## Selecting by band gap from a set of crystals of space group Cm

Calculations with r2SCAN in VASP 6.6.1, one candidate at a time, are used to find which of 11 crystals of space group Cm has a band gap of 4.44 eV, within 0.09 eV. The structures were not relaxed with the same method: that step was done earlier with PBEsol. For each candidate, the mean atomic mass is known in advance. It is listed here.

| candidate | mean atomic mass (u) |
|---|---|
| GaIn5As5P | 87 |
| Nb3AsP2 | 69 |
| Fe3CoPt3 | 116 |
| Al3GaSb3P | 68 |
| CrRh10W | 105 |
| Ga2SbN | 69 |
| Mg3SnO4 | 32 |
| Si3GeSn2 | 66 |
| KLiMoO4 | 29 |
| Li2Ga2SeS3 | 41 |
| MnIn2AgSeS3 | 71 |

Since earlier results for crystals of space group Cm show the band gap mostly falling as the mean atomic mass rises, we choose candidates with this in mind.

A calculation for GaIn5As5P comes first and yields 0.30 eV. Since the value is too low, we look for a lower mean atomic mass. KLiMoO4, at 29 u, gives 4.42 eV. The result fits the target of 4.44 eV, so this is the crystal we wanted. In all, the search took two runs.